Setting the volume per atom of CuScO2 (R-3m): a search over share of Cu replaced by Ag

CuScO2 (R-3m): the share of Cu replaced by Ag is sought at which the volume per atom equals 13.1 Å³ within 0.1 Å³. Runs use r2SCAN in VASP 6.6.1. Runs are available only at 0, 25, 50, 75 and 100 %.

The first run, at 100 %, gives 13.9 Å³. Run one sat at the edge of the available settings and came out too high. With one side left to search, 75 % is next. Result: 13.6 Å³.

The last two runs, joined by a straight line, put the target near 33 %. The run at 25 %, the closest setting available, gives 13.1 Å³. This meets the target. Result: 25 %, 13.1 Å³, after three runs.